We look for an electron affinity of 5.62 eV, to within 0.06 eV, among 12 sheets that contain sulfur, calculating the candidates one by one with rev-vdW-DF2 in VASP.

The table below gives the band gap for each candidate, as obtained in earlier calculations.

| candidate | form | band gap (eV) |
|---|---|---|
| ZnPS3 | 2 layers | 2.03 |
| GaSBr | 2 layers | 1.37 |
| Bi2S2O | single layer | 0.97 |
| Bi2Sb2Te5S | 2 layers | 0.42 |
| CrGaS2Br2 | single layer | 0.41 |
| SnS2 | 5 layers | 1.27 |
| SnPS3 | single layer | 1.70 |
| PtSnS4 | single layer | 1.17 |
| MoS2 | single layer | 1.75 |
| W2SeS3 | single layer | 1.79 |
| PtS2 | 4 layers | 0.55 |
| ZrHfSn2S8 | 2 layers | 1.19 |

Among sheets that contain sulfur, a larger band gap has mostly gone together with a smaller electron affinity in earlier results. This helps us decide which candidate to try. Our first choice is GaSBr. Its electron affinity is 5.19 eV. To bring the result up, we choose PtSnS4, whose band gap is smaller at 1.17 eV. The calculation gives 5.08 eV. The rule of thumb fails for PtSnS4, whose result lies further from the target. So the band gap is not all that counts. We continue. To bring the result up, we choose Bi2Sb2Te5S, whose band gap is smaller at 0.42 eV. The calculation gives 4.74 eV. For Bi2Sb2Te5S the result moved the wrong way, against the rule of thumb, which shows that the band gap does not settle everything. The search continues. To bring the result up, we choose CrGaS2Br2, whose band gap is smaller at 0.41 eV. The calculation gives 5.64 eV. The value agrees with the target within the tolerance, and the search is complete after four runs.